For Ta2O5 (Cmmm), which biaxial strain in the (001) plane brings the volume per atom to 13.4 Å³, within 0.1 Å³? Each trial is a PBE calculation in CP2K. The available settings are -3, -1.5, 0, +1.5 and +3 %. There are no runs at any other setting.

First run, at +3 %: 14.6 Å³. The value so far is too high. Since stretching a crystal usually gives it more volume, the next setting to try is 0 %, on the side that this points to. It gives 13.8 Å³.

Draw a straight line through the last two points: it hits the target near -1.5 %. We take -1.5 %, the closest setting, and get 13.4 Å³. That meets the target of 13.4 Å³ within the tolerance, which ends the search.